Which pressure gives ZnSiN2 (P-6m2) a volume per atom of 10.56 Å³, within 0.05 Å³? Calculations with PBE+D3(BJ) in GPAW 26.7.0 settle this. We can run the calculations only at 0, 3, 6 and 12 GPa.

We start at 6 GPa and get 10.95 Å³.

So far the result is too high. We know that pressure lowers the volume per atom, so the next run uses 12 GPa and gives 10.53 Å³.

The result falls within the tolerance, and we stop after two runs.